The lattice parameter c of BaZn2O3 (Immm) as a function of share of Zn replaced by In

Using r2SCAN in the unnamed plane-wave code, we look for the share of Zn replaced by In at which BaZn2O3 (Immm) reaches a lattice parameter c of 10.6578 Å, allowing a deviation of 0.0300 Å. Runs exist for 0, 5.56, 10 and 25 % and for no other settings, so the question has to be answered on this grid.

At 25 %, the starting point, the result is 10.9970 Å.

Since the first run, made at the end of the range, gave a value that was too high, every setting that could lower it lies on the same side. We take 5.56 % next and find 10.5843 Å.

From a straight line through the two latest points, the target should lie near 9.0 %. The closest setting available, 10 %, yields 10.6732 Å.

This result is close enough to the target of 10.6578 Å, and the search stops after three runs.